The search looks among 12 crystals of space group P3m1 for one with a volume per atom of 10.66 Å³, within 0.80 Å³. Each candidate is calculated in turn with r2SCAN in VASP 6.6.1.

The table below gives the known mean atomic mass of every candidate.

| candidate | mean atomic mass (u) |
|---|---|
| Zn6Te3Se2S | 80 |
| Al2GaSb3 | 81 |
| Al2InBiAs2 | 88 |
| AlGa4InAs6 | 73 |
| Ge2Sn | 88 |
| B2SbP | 44 |
| NbW2Mo3C6 | 68 |
| HfWN2 | 98 |
| Zr3CoNi2Si3 | 59 |
| Al2InBi3 | 133 |
| Ti3Mo3C2N4 | 43 |
| Lu3ScOs8 | 174 |

The search was guided by earlier results for crystals of space group P3m1. In these, the volume per atom is mostly larger where the mean atomic mass is higher.

The first candidate is Al2InBi3. Its volume per atom is 34.55 Å³.

The result is above the target. So the next candidate has a lower mean atomic mass: Ti3Mo3C2N4, at 43 u. It gives 10.11 Å³.

This is the crystal that was looked for. No further crystals were checked.